This part asks at which strain along [001] under uniaxial stress the mean nearest-neighbour distance of HfNiSi (half-Heusler) comes to 2.4862 Å, with a tolerance of 0.0005 Å. To answer this, calculations were run with PBEsol in VASP. No settings other than 0, +0.75, +1.5 and +2.25 % can be used in the calculations.

The first run, at +0.75 %, gives 2.4800 Å. The current result is too low. From physics it is known that stretching a crystal usually moves its atoms apart. Following this, the next run used +1.5 % and gave 2.4831 Å. The last two results suggest, using a straight line, that the target lies at about +2.25 %. The run at +2.25 %, the nearest available setting, gives 2.4864 Å. Since this lies within the tolerance, no further runs are needed.